This search looks for the thickness of a film with (10-10) faces at which the ionisation energy of AlAs (wurtzite) comes to 5.282 eV, to within 0.010 eV. RPBE calculations, run in Quantum ESPRESSO 7.5. These calculations start from structures relaxed with LDA. The available settings are 3.4, 6.9, 10.3 and 13.8 Å, and no others can be run.

First run at 3.4 Å gives 5.523 eV. Too high on the first run, which already used an extreme setting. The search can only continue on the opposite side. 6.9 Å gives 5.288 eV. This result is close enough to 5.282 eV, and the search ends.